This search finds the pressure for which the lattice parameter a of BaSrTiSnO6 (Pmmm) equals 4.0629 Å within 0.0040 Å. Calculations: PBE, CP2K. Calculations exist for 0, 2.5, 5 and 7.5 GPa and for no other settings.

First run: 7.5 GPa, giving 4.0326 Å. The current value is too low, and pressure usually shortens the lattice parameters. We therefore try 5 GPa and get 4.0531 Å.

That is closer, but not there yet. Going further, to 0 GPa, gives 4.0992 Å. Between 0 GPa and 5 GPa the value crosses the target. The next run, at 2.5 GPa, gives 4.0752 Å. We found no setting within the tolerance. The target of 4.0629 Å lies between the values for 2.5 GPa and 5 GPa. Of these, 5 GPa is closer, at 4.0531 Å. Interpolating between the two gives roughly 3.9 GPa.